This entry looks for the strain along [100] under uniaxial stress at which Si2N2O (Cmc2_1) has a minimum direct gap of 5.80 eV, within 0.02 eV. The runs use PBE in CP2K 2026.2. The settings that can be computed are -2, -1, 0, +1 and +2 %.

At +1 %, the first result is 5.48 eV. The value lies below the target. A second point is needed. At 0 %, the result is 5.60 eV. The last two points, joined by a straight line, meet the target at about −1.7 %. The closest setting on offer is −2 %. There the value is 5.81 eV. The search ends here, after three runs. The result is within the tolerance.